The task is to find the share of S replaced by Se that brings the mean nearest-neighbour distance of CdZnS2 (P-4m2) to 2.418 Å. A deviation of up to 0.006 Å is accepted. We use PBEsol in VASP. Only the settings 0, 25, 50, 75 and 100 % are available for runs.

At 100 %, the first run yields 2.501 Å. The search started from an extreme setting. That run gave a value that was too high. All remaining settings therefore lie on one side. The next choice was 75 %, which gave 2.433 Å.

The step helped but was too small. Going on to 25 % gives 2.397 Å. By a linear estimate from the last two runs, the target lies near 54 %. The closest setting is 50 %. Its result is 2.415 Å. The value falls within the tolerance. The search took four runs in all.